The task is to pick out, from 12 crystals that contain carbon, a crystal whose maximum zone-centre phonon frequency without LO shift is 540.5 cm⁻¹ within 20.0 cm⁻¹. Each candidate is calculated in turn with PET-OMAD-S, using UPET.

We already have the mean nearest-neighbour distance of each candidate from earlier calculations. I have listed them here:

| candidate | structure | mean nearest-neighbour distance (Å) |
|---|---|---|
| LiAuB2C2 | Imm2 | 1.817 |
| ZrHfC2 | R-3m | 2.314 |
| NaLiC2 | C2 | 1.792 |
| Ta3NbSiC3 | Immm | 2.228 |
| VWSi2C4 | P3m1 | 1.909 |
| TiTa2VC4 | P2/m | 2.148 |
| GePb6C5 | Pmm2 | 2.321 |
| AlWCO | P3m1 | 1.907 |
| Sc2AlC2 | I4/mmm | 2.067 |
| Nb5Al2C3 | R-3m | 2.309 |
| Hf3CN2 | P6_322 | 2.270 |
| TaWCN | Cm | 2.170 |

What helps here is that, for crystals that contain carbon, earlier results show a larger mean nearest-neighbour distance mostly going with a lower maximum zone-centre phonon frequency without LO shift. I picked candidates on that basis.

The first candidate was TaWCN, with a maximum zone-centre phonon frequency without LO shift of 673.0 cm⁻¹. The result lies above the target. The next candidate was Ta3NbSiC3, with a larger mean nearest-neighbour distance of 2.228 Å, and it gave 695.5 cm⁻¹. The result for Ta3NbSiC3 did not follow the rule of thumb and moved away from the target. The mean nearest-neighbour distance is clearly not the only thing that matters, so I kept going. Since the result is above the target, I moved to a larger mean nearest-neighbour distance and took ZrHfC2 (2.314 Å), which gave 674.2 cm⁻¹. Too high, so the search moved to a larger mean nearest-neighbour distance. The next candidate, GePb6C5 with 2.321 Å, gave 551.2 cm⁻¹. That matches the target of 540.5 cm⁻¹ within the tolerance, so this is the crystal I was looking for. It took four runs to find it.